Screening of crystals that contain arsenic by volume per atom

Among 8 crystals that contain arsenic, the aim is to find one whose volume per atom equals 16.0 Å³ to within 0.4 Å³. Candidates are calculated one after another with SCAN in VASP 6.6.1.

The mean atomic mass of each candidate is already known and is listed below.

| candidate | structure | mean atomic mass (u) |
|---|---|---|
| Mg6SbAs3 | R-3m | 49 |
| Ga2SbAs | Pmn2_1 | 84 |
| AlInAsP | Pmn2_1 | 62 |
| SbAs | R3m | 98 |
| Y2AsP | P4/mmm | 71 |
| Al6Sb3As2P | Cm | 59 |
| AlGaSbAs | P3m1 | 73 |
| Mg2Sb3AsO12 | Cmm2 | 38 |

Earlier results for crystals that contain arsenic show that those with a higher mean atomic mass mostly have a larger volume per atom. This guides the choice of candidates.

The calculation for Mg2Sb3AsO12, taken first, yields 10.7 Å³. This result is too low, so the next candidate has a higher mean atomic mass: Al6Sb3As2P, with 59 u. It gives 25.5 Å³. A straight line through the last two results places the target at a mean atomic mass of about 46 u. Of the remaining candidates, Mg6SbAs3 comes closest with 49 u, and it gives 24.4 Å³. The search ends without a match. According to the results obtained and the rule guiding the search, the wanted crystal should have a mean atomic mass between 38 u and 49 u, yet no candidate still untried falls in this range. The nearest value, 10.7 Å³, belongs to Mg2Sb3AsO12.